This page records a search for the biaxial strain in the (010) plane that brings the mean nearest-neighbour distance of WMoSe4 (Pmmn) to 2.5318 Å (tolerance 0.0005 Å), using GFN1-xTB in tblite. The only settings available for runs are -0.5, 0, +0.5 and +1 %.

First run: 0 %, result 2.5352 Å. The result so far is too high. Since stretching a crystal usually moves its atoms apart, I moved to -0.5 %, which gives 2.5319 Å. This meets the target of 2.5318 Å within the tolerance, and I stopped after two runs.